Finding the shear strain between [1-100] and [0001] that gives NiCu4 (R-3m) the wanted mean nearest-neighbour distance

Using PBEsol in VASP 6.6.1, I search for the shear strain between [1-100] and [0001] at which the mean nearest-neighbour distance of NiCu4 (R-3m) equals 2.4847 Å, within 0.0005 Å. For this question, I am limited to 0, +1.2, +2.4 and +3.6 %.

A run at 0 % comes first, and it yields 2.4886 Å. At the extreme setting I started from, the result was too high. With just one direction left open, +1.2 % is next, and it gives 2.4849 Å. That meets the target: at +1.2 % the value is 2.4849 Å.